Which biaxial strain in the (10-10) plane gives Al4C3 (R-3m) a volume per atom of 11.314 Å³? The tolerance is 0.020 Å³. Runs with PBEsol in Quantum ESPRESSO 7.5 settle this. The permitted settings are -3, -2, -1 and 0 %. Runs at other settings are not possible.

The first run, at 0 %, gives 11.475 Å³.

The result up to now is too high. The relevant fact is that stretching a crystal usually gives it more volume. This points toward -1 %. At -1 % the value is 11.308 Å³. This lies within the tolerance, and the search ends.